# Crystals of space group P3m1: locating a crystal with a chosen minimum optical phonon frequency

We search 13 crystals of space group P3m1 for a minimum optical phonon frequency of 164.7 cm⁻¹. The tolerance is 6.0 cm⁻¹. Candidates are calculated one after the other with AM05 in SIESTA 5.4.2. The mean nearest-neighbour distance of the candidates, from earlier calculations, is listed below.

```
candidate,mean nearest-neighbour distance (Å)
Li3LaBiP,2.73
CdCuS2,2.33
MgZn3O4,1.98
MgSiP2,2.29
Li3LaAsP,2.66
GaBN2,1.66
MgGeN2,1.89
MgZnPI,2.45
AlGaInSb3,2.70
ZnCd3Te2Se2,2.67
In3SbP2,2.61
ZnSiN2,1.78
Hg2TeSe,2.74
```

Among crystals of space group P3m1, those with a larger mean nearest-neighbour distance mostly have a lower minimum optical phonon frequency, according to earlier results. The search uses this trend. We start with MgZn3O4. It gives 69.6 cm⁻¹. Since the value is too low, we try GaBN2. Its mean nearest-neighbour distance of 1.66 Å is smaller. The result is 259.3 cm⁻¹. Linear estimate: a mean nearest-neighbour distance of about 1.82 Å. Nearest remaining candidate: ZnSiN2, at 1.78 Å. Result: 165.1 cm⁻¹. This crystal is the one sought, and the search stops.